We look among 11 crystals of four elements for one with a mean nearest-neighbour distance of 1.96 Å, within 0.03 Å. The candidates are calculated one after the other with PET-OMat-S, using UPET 0.3.1.

The candidates, with their known mean atomic mass, are listed in the following table.

```
candidate     structure  mean atomic mass (u)
TiAl2Co4W        P4/mmm                  65.2
ZnCdNi4O8         I-4m2                  38.6
Cd3Hg2SeS4          R3m                  94.6
MgZnHg3Te5         Imm2                 132.9
MgCdC2S6            R-3                  35.3
AlGa4BN6           P3m1                  33.4
ScAl3In2N6           Cm                  36.6
TiAlCoMo          F-43m                  57.4
Ga4In2Sb3As3       P3m1                  91.5
TiNbAl2Co4       P4/mmm                  53.8
Sr2TiSnO6        P4/mmm                  43.8
```

Since earlier results for crystals of four elements show the mean nearest-neighbour distance mostly to be larger when the mean atomic mass is higher, the candidates are chosen with this in mind.

First, TiAl2Co4W is calculated, giving 2.54 Å. As the result lies above the target, the next choice is AlGa4BN6, with a lower mean atomic mass of 33.4 u. It gives 1.85 Å. From the last two results, a straight line suggests a mean atomic mass of about 38.5 u. The remaining candidate closest to this is ZnCdNi4O8 (38.6 u), giving 1.95 Å. The result fits the target, so this is the crystal in question. In all, three runs were made.